**Searching crystals that contain strontium for a target formation energy**

Which of these 9 crystals that contain strontium comes to a formation energy of -0.77 eV/atom, within 0.10 eV/atom? Each is calculated in turn with PBEsol using VASP. Earlier calculations give the volume per atom of each candidate:

| candidate | structure | volume per atom (Å³) |
|---|---|---|
| SrLi3 | Fm-3m | 29.394 |
| SrLiAl | P6_3/mmc | 27.642 |
| Sr2ScNbO6 | Amm2 | 13.255 |
| Sr2ZrPbO6 | P4/mmm | 14.577 |
| Sr2Cl2O | Cmmm | 23.344 |
| SrCaTi2O6 | Cmcm | 11.456 |
| SrCaSn2Se6 | Imm2 | 27.498 |
| Ba3SrBiSb | Imm2 | 41.673 |
| SrCaW2O6 | P4/mmm | 12.355 |

The choice of candidate follows a pattern seen earlier for crystals that contain strontium. Where the volume per atom is larger, the formation energy is mostly higher as well.

We begin with Sr2ScNbO6. Its formation energy comes out as -3.19 eV/atom. This is too low, so a crystal with a larger volume per atom is next: SrLi3, with 29.394 Å³. It gives 0.08 eV/atom. The last two results, joined by a straight line, reach the target at a volume per atom of about 25.199 Å³. Next comes Sr2Cl2O, the closest left at 23.344 Å³, which gives -2.52 eV/atom. Based on a straight line through the last two values, the target lies at a volume per atom of approximately 27.416 Å³. The closest candidate not yet calculated is SrCaSn2Se6, at 27.498 Å³, and its result is -0.85 eV/atom. The search stops here, since this crystal meets the requirement. It took four runs.